Using PBEsol in VASP, we calculate the lattice parameter c of CaMgSO (R3m) at several settings of the pressure, looking for the one that gives 17.0974 Å within 0.0300 Å. Runs are available at 0, 2.5, 5 and 7.5 GPa and at no other settings.

The first run, at 0 GPa, gives 17.3183 Å. A value that is too high can be corrected with some basic physics: pressure usually shortens the lattice parameters. So we move to 2.5 GPa. This gives 17.1748 Å. From a linear estimate through the last two runs we get about 3.8 GPa, so we run at the nearest available setting, 5 GPa. It gives 17.0481 Å. No setting reaches the target within the tolerance. The target of 17.0974 Å lies between the results for the neighbouring settings 2.5 GPa and 5 GPa, but neither result is close enough. The closest is 5 GPa, with 17.0481 Å. A straight line between the two results reaches the target at about 4.0 GPa.